The task is to find, among 15 point defects in crystals that contain carbon, one with a change in volume per atom of 4.3 % to within 0.3 %. Candidates are calculated one by one with PET-OMAD-S in UPET 0.3.1.

The distance to the site's neighbours of each candidate is known from earlier calculations and is listed below.

```
candidate    crystal structure                      defect  mean distance to neighbours (Å)
Ta2C                 CdI2 type  Mo-doped, cell of 27 atoms                             2.15
HfTaC2                    R-3m  Nb-doped, cell of 28 atoms                             2.25
Sc2C                 CdI2 type                    11.1% Ge                             2.55
TaSiC2                  P6_3mc                       25% N                             1.96
Si5Ge3C2                   R3m  Al-doped, cell of 30 atoms                             2.37
Ta3Nb2C5                  R-3m                       20% B                             2.27
Ti3Ta2Nb3C4               P3m1                      25% Cl                             2.76
Ge3C5                    P-43m   B-doped, cell of 64 atoms                             1.73
TiNb3Mo2C3                P3m1  Ta-doped, cell of 36 atoms                             2.16
Zr3TiC4                  Pm-3m  Cl-doped, cell of 32 atoms                             2.46
MoSi5C6                     Cm   N-doped, cell of 36 atoms                             1.92
Al3InC3                  P-6m2                     16.7% N                             2.05
ZrTa2C3                  P-3m1                     8.33% B                             2.25
Hf2MoC3                 P6_3mc                     16.7% N                             2.09
Hf2Ti2CN                    Pm                     12.5% V                             2.10
```

The choice is guided by earlier results for point defects in crystals that contain carbon, in which a larger distance to the site's neighbours is mostly accompanied by a larger change in volume per atom.

The first calculation, for Hf2MoC3 with 16.7% N, yields -0.6 %. The value lies below the target, so Cl-doped Zr3TiC4, whose distance to the site's neighbours of 2.46 Å is larger, is calculated next, giving 2.7 %. Drawing a straight line through the two latest results gives a distance to the site's neighbours of roughly 2.64 Å. Sc2C with 11.1% Ge, with 2.55 Å, is nearest among those remaining and returns 4.4 %. This crystal meets the target within the tolerance and is the one sought, found after three runs.